I looked for the strain along [11-20] under uniaxial stress that brings the minimum direct gap of ScAlGa2O6 (R3) to 3.736 eV, within 0.007 eV, using LDA in SIESTA 5.4.2 and trying one setting after another. For the structures, I took the ones previously relaxed with PBE. Bear in mind that the calculations can be set up at -1, -0.5, 0, +0.5 and +1 % and at no other settings.

The first run, at +0.5 %, gave 3.770 eV. It was too high, and without a second point I had no idea which way to go, so I ran -0.5 % as well, giving 3.839 eV. A linear estimate from the last two runs gives roughly +0.99 %, and since +1 % is the nearest available setting, I ran that and obtained 3.733 eV. Since this lies within the tolerance, the search was complete after three runs.